At what biaxial strain in the (100) plane does the mean nearest-neighbour distance of Si4Ge3Sn (Pm) come to 2.4209 Å, within 0.0020 Å? This is settled by calculations with VASP using PBE. Only the settings -1.5, -0.75, 0, +0.75 and +1.5 % are accessible to the calculations, which restricts the comparison to these points.

Starting at 0 %, one obtains 2.4330 Å. The result so far was too high, and since stretching a crystal usually moves its atoms apart, the next run used -0.75 %, which gave 2.4219 Å. This lies within the tolerance, and the search ended there.